A target shear modulus among crystals of space group P-3m1

We look for a crystal among 13 crystals of space group P-3m1 whose shear modulus is 96.6 GPa, to within 7.0 GPa. Candidates are calculated one by one with PET-MAD-S 1.6 in UPET 0.3.1.

The table below lists the volume per atom of each candidate, taken from earlier calculations.

| candidate | volume per atom (Å³) |
|---|---|
| NaLiNb2O4 | 10.25 |
| Ti3WN4 | 9.87 |
| NaLiV2O4 | 8.77 |
| Mg2PbSe3 | 23.41 |
| NbMo3N4 | 10.21 |
| BaSrMg4P4 | 24.16 |
| LiLaCu2P2 | 16.15 |
| NbAl5 | 16.43 |
| AlCu2Ag | 13.95 |
| Lu2ScTl9 | 25.33 |
| HfNbP2 | 17.11 |
| CsTlI2 | 50.25 |
| Cs2NaI3 | 48.35 |

Among crystals of space group P-3m1, a larger volume per atom has mostly gone with a lower shear modulus in earlier results. We use this to pick the next candidate.

Starting with BaSrMg4P4, we obtain 42.2 GPa. Since the value falls short of the target, NaLiNb2O4 was taken next because of its smaller volume per atom of 10.25 Å³. The result is 94.0 GPa. This is the crystal we were looking for, and the search ends here.